The aim is to find the thickness of a film with (10-10) faces at which LiC6 (P6/mmm) has a work function of 5.74 eV, to within 0.03 eV. The runs use r2SCAN in VASP. All structures used here come from a prior relaxation with PBEsol. We can only run the calculations at 3.7, 7.5, 11.2 and 14.9 Å.

First setting: 11.2 Å. Result: 5.67 eV.

This falls short of the target. A second run at 7.5 Å shows how the value responds, giving 5.74 eV.

The result matches the target within the tolerance, so we stop here.